The task is to find the strain along [1-100] under uniaxial stress at which LuAl3O6 (R3) has a transverse strain of 0.51 %, within 0.05 %. I use PET-MAD-S 1.6+D3(BJ) in UPET for the calculations. For this exercise, runs are possible at -1.6, -0.8, +0.8 and +1.6 % only.

I begin with +0.8 %, which yields -0.22 %.

With the value too low, I look at what we know: a crystal that is stretched in one direction usually shrinks across it. This points me to -1.6 %, and that run gives 0.48 %. This is within the tolerance of the target, so I stop here after two runs.